# Search over strain along [100] under uniaxial stress for a set volume per atom in InAlN2 (P-4m2)

Runs with PBEsol in VASP 6.6.1 are used to pin down the strain along [100] under uniaxial stress at which the volume per atom of InAlN2 (P-4m2) equals 12.77 Å³, to within 0.01 Å³. Worth bearing in mind that runs are limited to 0, +1, +2 and +3 %.

At +3 % the calculation returns 12.92 Å³. Current result too high. Physically, stretching a crystal usually gives it more volume. That points towards +2 %, which returns 12.87 Å³. The last two runs, joined by a straight line, point to roughly 0.0 %. Running at 0 %, the nearest available, gives 12.77 Å³. Inside the tolerance, so no further runs are needed. Three runs in all.